## A target lattice parameter a among crystals with the rock-salt structure

Which of 13 crystals with the rock-salt structure has a lattice parameter a of 5.173 Å, within 0.060 Å? We calculated the lattice parameter a one candidate at a time with r2SCAN+D3(BJ)-ATM in the unnamed code. For each candidate the mean atomic mass was known beforehand, as the table shows.

```json
[
  {"candidate": "TaC", "mean atomic mass (u)": 96},
  {"candidate": "YbO", "mean atomic mass (u)": 95},
  {"candidate": "YbSe", "mean atomic mass (u)": 126},
  {"candidate": "InSe", "mean atomic mass (u)": 97},
  {"candidate": "CaTe", "mean atomic mass (u)": 84},
  {"candidate": "NaH", "mean atomic mass (u)": 12},
  {"candidate": "SrO", "mean atomic mass (u)": 52},
  {"candidate": "ZnO", "mean atomic mass (u)": 41},
  {"candidate": "MgSe", "mean atomic mass (u)": 52},
  {"candidate": "MgO", "mean atomic mass (u)": 20},
  {"candidate": "HgSe", "mean atomic mass (u)": 140},
  {"candidate": "NaCl", "mean atomic mass (u)": 29},
  {"candidate": "MgS", "mean atomic mass (u)": 28}
]
```

Earlier results for crystals with the rock-salt structure show that those with a higher mean atomic mass mostly have a larger lattice parameter a, which guides the choice among these candidates.

1. Starting with HgSe, we obtain 5.712 Å.
2. Too high, so a lower mean atomic mass was needed next. InSe, with a mean atomic mass of 97 u, yields 5.834 Å.
3. The outcome for InSe runs against the rule of thumb, showing that the mean atomic mass does not account for everything. The search continued. Since the result is too high, we chose SrO, whose mean atomic mass is lower at 52 u, and obtained 5.144 Å.

That is close enough to the target, 5.173 Å, and the search ends with this crystal after three runs.